A search among crystals of three elements for a given Young's modulus

This search goes through 13 crystals of three elements to find one with a Young's modulus of 118.67 GPa within 9.00 GPa. The calculations use MACE-MPA-0+D3(BJ) in MACE, one crystal at a time.

Earlier calculations provide the volume per atom for every candidate, as summarised below.

<table>
<tr><th>candidate</th><th>structure</th><th>volume per atom (Å³)</th></tr>
<tr><td>CoIrSi2</td><td>P2_1</td><td>11.8</td></tr>
<tr><td>BiSbI6</td><td>P312</td><td>41.6</td></tr>
<tr><td>Hf3TiO8</td><td>P-43m</td><td>10.7</td></tr>
<tr><td>InAlN2</td><td>P3m1</td><td>12.9</td></tr>
<tr><td>MnCdSe2</td><td>Cm</td><td>26.9</td></tr>
<tr><td>Ga5InP6</td><td>Cm</td><td>21.2</td></tr>
<tr><td>SnPbO3</td><td>Cmcm</td><td>14.3</td></tr>
<tr><td>Sc2ZnO4</td><td>spinel</td><td>12.0</td></tr>
<tr><td>Zr3HfS8</td><td>C2/c</td><td>20.1</td></tr>
<tr><td>LaGaO3</td><td>cubic perovskite</td><td>11.8</td></tr>
<tr><td>Hf2PtS6</td><td>C2/m</td><td>20.4</td></tr>
<tr><td>GeSnSe4</td><td>C2/m</td><td>23.5</td></tr>
<tr><td>MgGeO3</td><td>R-3c</td><td>11.0</td></tr>
</table>

Earlier results for crystals of three elements show that those with a larger volume per atom mostly have a lower Young's modulus. This guides the choice of the next candidate.

Starting with Ga5InP6, we obtain a Young's modulus of 102.78 GPa. The result lies below the target. We therefore move to a smaller volume per atom and calculate Zr3HfS8 (20.1 Å³), which yields 95.30 GPa. The step to Zr3HfS8 increased the distance to the target. Clearly the volume per atom does not account for everything, so we continue. To bring the value up, we go to a smaller volume per atom. The candidate SnPbO3, at 14.3 Å³, gives 118.11 GPa. This crystal is the one sought, and the search ends with three runs in total.